Out of 15 crystals of four elements, which one has a net spin moment per atom of 1.95 μB, within 0.07 μB? We calculate net spin moment per atom one candidate at a time with PBEsol in SIESTA 5.4.2. Before any of this, the crystal structures were relaxed using PBE.

From earlier calculations we already know the density of states near the Fermi level for every candidate. The table lists them.

| candidate | structure | DOS within 0.2 eV of the Fermi level (states/eV per atom) |
|---|---|---|
| HfTiFe2H2 | Amm2 | 0.772 |
| MnFePd5Pt | Pmmm | 0.762 |
| Na2CrFeF6 | C2/m | 0.734 |
| Cs2MnAuCl6 | P-3m1 | 0.605 |
| NbRuPb2O6 | P4/mmm | 0.308 |
| MnFeNi3Pd3 | Amm2 | 0.706 |
| MnFeNi5Pt | Pmmm | 0.711 |
| MnFe3CoPd3 | Pmm2 | 0.910 |
| Ba2MnNiO6 | P4/mmm | 0.981 |
| Sr2TiRuO6 | I4/m | 0.304 |
| Fe2CuAuBi2 | P-4m2 | 0.955 |
| MnFeCoNi | P4mm | 0.837 |
| Mn2CdFe4Pb | R-3m | 1.159 |
| TiAl2BiO6 | R32 | 0.342 |
| K2MnAgF6 | Fm-3m | 0.219 |

For crystals of four elements, a higher density of states near the Fermi level has mostly gone with a larger net spin moment per atom in earlier results, so that's a useful guide here.

The first candidate is MnFeNi5Pt, which gives 1.24 μB.

This is too low. A crystal with a higher density of states near the Fermi level is next. This is Ba2MnNiO6, with a density of states near the Fermi level of 0.981 states/eV per atom. It gives 0.42 μB.

So Ba2MnNiO6 took us further from the target, even though density of states near the Fermi level said otherwise. Density of states near the Fermi level is only a rough guide, and the search continues. Since the result is below the target, we pick Mn2CdFe4Pb with its higher density of states near the Fermi level of 1.159 states/eV per atom. That gives 1.91 μB.

So the search stops here: this crystal is the one, found after three runs.